Finding the pressure that gives HfAu2 (I4/mmm) a target mean nearest-neighbour distance

At which pressure does the mean nearest-neighbour distance of HfAu2 (I4/mmm) come to 2.844 Å, within 0.002 Å? Calculations with PBEsol in GPAW 26.7.0 answer the question. Runs exist only at the following settings: 0, 2, 4 and 8 GPa.

We start at 0 GPa and obtain 2.884 Å. So far the result is too high. Because pressure usually brings the atoms closer together, the next run uses 2 GPa and obtains 2.873 Å. A straight line through the last two runs reaches the target at about 7.3 GPa. The nearest available setting is 8 GPa, which gives 2.843 Å. This meets the target. The answer is 8 GPa, which gives 2.843 Å.